Locating the share of Ga replaced by Al at which GaInSb2 (P3m1) reaches a target density

Using PBEsol in VASP 6.6.1, we look for the share of Ga replaced by Al at which the density of GaInSb2 (P3m1) equals 5.21 g/cm³ to within 0.03 g/cm³. The choice is limited to 0, 33.3, 66.7 and 100 %. Runs at other settings are not possible.

A first run at 100 % yields 5.02 g/cm³.

Since the first run, at the very edge of the range, fell short of the target, the search could only move one way. The run at 66.7 % followed and returned 5.23 g/cm³.

With this result inside the tolerance, the search is complete. It took two runs in total.